At which biaxial strain in the (11-20) plane does Ti3CN2 (P-3m1) reach a volume per atom of 9.667 Å³, within 0.010 Å³? We settle this with PET-OMAD-S calculations done in UPET. The setup allows runs at 0, +0.5, +1 and +1.5 % only, and nothing in between.

A first run at 0 % yields 9.468 Å³. Our current value was too low. Physics helps here: stretching a crystal usually gives it more volume. That fixes the side of the next setting, +0.5 %, and the run there gave 9.534 Å³.

Drawing a straight line through the last two results puts the target at roughly +1.51 %. The next run was therefore at +1.5 %, the nearest available setting, and gives 9.669 Å³. That meets the target of 9.667 Å³ within the tolerance, which ends the search after three runs.